# Matching a target density of states near the Fermi level within a set of films with (110) faces

Using r2SCAN in the unnamed plane-wave code, we work through 14 films with (110) faces, one at a time, in search of a density of states near the Fermi level of 0.509 states/eV per atom within 0.020 states/eV per atom.

Earlier calculations give the mean nearest-neighbour distance of each candidate, as the following table lists.

| candidate | crystal structure | film | mean nearest-neighbour distance (Å) |
|---|---|---|---|
| YCu(110) | CsCl type | 9.7 Å | 2.82 |
| WMoN(110) | Imma | 6.0 Å | 2.00 |
| Ta10CuRuW8(110) | – | 9 Å, Cu at the surface | 2.70 |
| TiVSi2Ge2(110) | F222 | 4.1 Å | 2.41 |
| LiNi2Sn(110) | Heusler | 8.5 Å | 2.50 |
| Al2InNi3Cu3(110) | – | 12 Å, In at the surface | 2.43 |
| ZrTiSi4(110) | F222 | 8.6 Å | 2.52 |
| InN(110) | rock salt | 21.4 Å | 2.29 |
| Nb8Au(110) | I4/mmm | 20.5 Å | 2.81 |
| YPt2Ge2(110) | P4/nmm | 4.2 Å | 2.52 |
| TiRu2Si(110) | Heusler | 6.3 Å | 2.52 |
| Al2Ni3Si(110) | – | 12 Å, Si at the surface | 2.43 |
| BeNi(110) | CsCl type | 3.7 Å | 2.20 |
| InAs(110) | rock salt | 16.0 Å | 2.77 |

For films with (110) faces, earlier results link a larger mean nearest-neighbour distance to a mostly higher density of states near the Fermi level, and the search relies on this link.

For the first candidate, BeNi(110), the calculation yields 0.381 states/eV per atom. This is too low, so we turn to a crystal with a larger mean nearest-neighbour distance: InN(110), with 2.29 Å, which gives 0.066 states/eV per atom. Contrary to the rule of thumb, InN(110) takes the result further from the target, which shows that the mean nearest-neighbour distance is not all that counts. Since the result is too low, the next candidate has a larger mean nearest-neighbour distance. We choose Ta10CuRuW8(110) (2.70 Å) and obtain 0.731 states/eV per atom. We continue with LiNi2Sn(110), whose mean nearest-neighbour distance is smaller at 2.50 Å, because the last result is too high. This yields 0.522 states/eV per atom. The result matches the target within the tolerance, which identifies this crystal as the one sought.